For 9 crystals with the half-Heusler structure that contain bismuth, the elastic constant C44 is computed one by one with PBEsol using GPAW, until a value of 47.66 GPa within 1.00 GPa is found.

The formation energy of each candidate is known from earlier calculations and is listed in the following table.

| candidate | formation energy (eV/atom) |
|---|---|
| NbFeBi | -0.04 |
| LiCdBi | -0.26 |
| MgAgBi | -0.16 |
| TiCoBi | -0.38 |
| LuNiBi | -0.67 |
| MgPdBi | -0.49 |
| VFeBi | 0.13 |
| YNiBi | -0.75 |
| InNiBi | -0.06 |

The choice is guided by earlier results for crystals with the half-Heusler structure that contain bismuth, in which the elastic constant C44 is mostly lower where the formation energy is higher.

The first crystal calculated is VFeBi, with an elastic constant C44 of 16.58 GPa. Since the result is too low, a lower formation energy is required. The candidate MgPdBi (-0.49 eV/atom) gives 28.41 GPa. As the value lies below the target, YNiBi is selected, having a lower formation energy of -0.75 eV/atom. It gives 47.20 GPa. This crystal is accordingly taken as the one that was looked for, and no further crystals are examined.